At what share of Ti replaced by V does the lattice parameter c of Ti2N (rutile) reach 2.980 Å, to within 0.002 Å? We answer this with calculations using HSE06 in the unnamed code. Runs are available only at 0, 6.25, 12.5 and 25 %, and no intermediate settings may be used.

Our first run is made at 6.25 %, and it gives 2.991 Å. We are above the target and do not yet know the direction to move in, so we calculate at 0 % as well and get 3.001 Å. A straight line through the last two runs reaches the target at about 13.1 %. The nearest available setting is 12.5 %, and it gives 2.979 Å. That is close enough to 2.980 Å to meet the tolerance, and the search is therefore finished.